Which of 11 films with (11-20) faces has an electron affinity of 4.502 eV, within 0.090 eV? To find out, the electron affinity is calculated with WC in GPAW, one candidate at a time. The atomic positions and cell shapes were taken from PBE relaxations done beforehand.

From earlier calculations, the band gap of each candidate is already known:

| candidate | crystal structure | film | band gap (eV) |
|---|---|---|---|
| CsRbH2(11-20) | R-3m | 11.0 Å | 2.022 |
| Cd2SeS(11-20) | R3m | 6.4 Å | 1.541 |
| GeSn2Te2Se(11-20) | P3m1 | 8.7 Å | 0.775 |
| Ga3AlN4(11-20) | P3m1 | 8.0 Å | 1.810 |
| Cd2HgSeS2(11-20) | P3m1 | 8.6 Å | 1.159 |
| GaInSbAs(11-20) | R3m | 8.8 Å | 0.753 |
| AlGaSbP(11-20) | R3m | 8.3 Å | 0.954 |
| KBiS2(11-20) | R-3m | 4.2 Å | 2.246 |
| GaIn2SbP2(11-20) | P3m1 | 4.3 Å | 1.542 |
| GaAlN2(11-20) | R3m | 7.9 Å | 1.816 |
| GaInAsN(11-20) | R3m | 7.6 Å | 0.507 |

The search is guided by earlier results for films with (11-20) faces, in which a larger band gap usually came with a smaller electron affinity.

The first candidate is AlGaSbP(11-20), with an electron affinity of 4.099 eV. The value is below the target, so the next choice is GaInSbAs(11-20), with a smaller band gap of 0.753 eV, and it gives 3.903 eV. With GaInSbAs(11-20), the result drifts away from the target instead of toward it, so factors besides band gap play a part. The search moves on. Since the result is too low, the search turns to GaInAsN(11-20), whose band gap is smaller at 0.507 eV. Its result is 4.510 eV. After three runs, GaInAsN(11-20) delivers 4.510 eV, which meets the target of 4.502 eV.